At which pressure does the lattice parameter a of Al5GaAs6 (Pmm2) reach 4.0017 Å, within 0.0020 Å? I answered this with PBEsol calculations in VASP. I have 0, 0.5, 1 and 2 GPa to choose from when setting up runs, and nothing in between.

The first run, at 0 GPa, gives 4.0191 Å.

The result so far is too high. Since pressure usually shortens the lattice parameters, I moved to 0.5 GPa, which gives 4.0101 Å.

From a linear estimate over the last two runs, the target should be near 0.97 GPa. The nearest setting I can use is 1 GPa: 4.0013 Å.

This lies within the tolerance, which ends the search after three runs.